For In2O3 (Pbcn), at which biaxial strain in the (001) plane does the band gap come to 1.394 eV within 0.007 eV? This is settled by SCAN calculations in VASP 6.6.1. These runs used structures relaxed previously with r2SCAN. The set-up allows 0, +0.5, +1 and +1.5 % only, so any answer has to come from one of these.

We begin at 0 %, which gives 1.445 eV. Value too high on the first run, at the limit of the range. With only one side left to try, +1 % is the obvious next step. It returns 1.379 eV. The target lies between the results at 0 % and +1 %, so the next run is at +0.5 %, between the two. It gives 1.413 eV. Closing this one unmatched. +1 % is the closest result (1.379 eV), but like its neighbour it sits outside the tolerance. Since 1.394 eV lies between the results for +0.5 % and +1 %, a straight-line estimate puts it at about +0.78 %.